**SiC (zinc blende) and thickness of a hydrogen-capped film with (110) faces: a step-by-step search for a wanted band gap**

Here we search for the thickness of a hydrogen-capped film with (110) faces that brings the band gap of SiC (zinc blende) to 3.469 eV, to within 0.020 eV. Each trial is a calculation with GLLB-SC in GPAW. It is important to know that the atomic positions and cell shapes came from an earlier relaxation with PBE. Only 4.6, 6.2, 7.7 and 9.3 Å are available as settings for the runs, and any answer must be chosen from among them.

The first run is made at 4.6 Å and gives a value of 4.456 eV. Since the first run sat at the edge of the available settings and its value was too high, all remaining candidates lie on one side. Of these, 6.2 Å comes next, and it gives 4.123 eV. That step helped, though not enough. Going further, to 7.7 Å, we get 3.528 eV. Since the direction was right but the distance too small, the next run is at 9.3 Å, which yields 3.467 eV. The result lies within the tolerance, which means the search is finished. Reaching 3.469 eV took four runs.